### Finding the biaxial strain in the (001) plane for a set density in Sc2GeTe2Se2 (I-4m2)

The task is to find the biaxial strain in the (001) plane that brings the density of Sc2GeTe2Se2 (I-4m2) to 5.30 g/cm³, within 0.02 g/cm³. Each run uses r2SCAN in VASP. Only the settings -2, -1, 0, +1 and +2 % are available for this search.

At 0 %, the first calculation gives 5.21 g/cm³. So far the result is too low, and stretching a crystal usually lowers its density. The next run therefore uses −2 % and yields 5.39 g/cm³.

By a linear estimate from the last two runs, the target lies at about −1.0 %. At the nearest setting, −1 %, the result is 5.30 g/cm³. This result is close enough to 5.30 g/cm³, and the search ends after three runs.